Using HSE06@PBE in GPAW, I looked for the strain along [100] under uniaxial stress that brings the band gap of AlInP2 (P-4m2) to 2.04 eV, to within 0.02 eV. The structures used here come from an earlier relaxation with PBEsol, not with the method used for these values. Keep in mind that we can run it at -3.6, -2.4, -1.2 and 0 %, and at no other setting.

The first setting tried was 0 %, and it gave 2.26 eV. Next comes −1.2 %, with a result of 2.16 eV. The reason for this choice is that the first run, at an end of the available settings, gave a value that was too high, which leaves only one side open. Drawing a straight line through the last two results puts the target at roughly −2.6 %. The closest setting I could use was −2.4 %, and it gave 2.05 eV. This result is close enough to 2.04 eV, so no further runs are needed. The search took three runs in total.